Among 14 crystals that contain sodium, I looked for one with a band gap of 1.437 eV, give or take 0.200 eV. Each candidate was calculated separately with PBE in CP2K.

From earlier calculations we already know the volume per atom of every candidate:

| candidate | structure | volume per atom (Å³) |
|---|---|---|
| NaScSn2O6 | C2/m | 14.84 |
| NaScO2 | R-3m | 12.06 |
| Na4MgAu | I422 | 29.21 |
| CsNaAu2 | P4/mmm | 31.63 |
| NaLiCr2F8 | Immm | 12.53 |
| Na3ICl2 | P-3m1 | 26.89 |
| NaSn2As2 | R-3m | 27.07 |
| NaSn2As2 | C2/m | 27.37 |
| NaBiO2 | C2/c | 16.16 |
| BaNaGaF6 | P312 | 16.84 |
| NaSr3SbO6 | R-3c | 15.45 |
| NaLaO2 | R-3m | 16.67 |
| Na2HgS2 | I4/mmm | 26.93 |
| Na5Li3HfO6 | R3 | 12.19 |

What helps here is that, in earlier results for crystals that contain sodium, a larger volume per atom has mostly come with a smaller band gap. So the volume per atom can guide which one to check.

1. The first candidate is Na3ICl2, and its band gap comes out at 2.837 eV.
2. Too high. Moving to a larger volume per atom, the next candidate is CsNaAu2 (31.63 Å³), which gives 0.000 eV.
3. Drawing a straight line through the previous two points, the target should be near a volume per atom of 29.23 Å³. The nearest remaining candidate is Na4MgAu, at 29.21 Å³, which gives 0.000 eV.
4. Too low. Moving to a smaller volume per atom, the next candidate is Na2HgS2 (26.93 Å³), which gives 1.503 eV.

This one meets the target of 1.437 eV, so the search ends here after four runs.